Problem: at which share of Cd replaced by Zn does the band gap of CdSe (zinc blende) reach 0.94 eV, to within 0.03 eV? We answer this with PBE calculations in GPAW. Keep in mind that calculations are available only at 0, 25, 50, 75 and 100 %, so the answer has to be one of these settings.

Starting at 50 %, we find 0.71 eV. Since the result lies below the target and a single run shows no trend, we add a run at 0 %. It gives 0.50 eV. The last step went the wrong way, so we try 75 %, on the other side. This gives 0.93 eV. The result lies within the tolerance, and we are done.